This protocol describes a search for the pressure at which the reflectance at 589 nm of PbS (Cmcm) equals 39.1 % within 0.2 %. All runs use r2SCAN+rVV10 (shifted to the HSE06 gap) in VASP. No settings other than 0, 2, 4, 6 and 8 GPa can be used for a run.

Run 1 is made at 8 GPa. Result: 43.7 %.

The first run used a setting at one end of the available range, and its result came out too high. Only settings on one side are left to try, so the next run uses 6 GPa. It gives 42.7 %.

The last two runs, joined by a straight line, point to roughly -1.2 GPa. At 0 GPa, the nearest setting available, the result is 39.1 %.

Since this value is within the tolerance, we stop here, after three runs.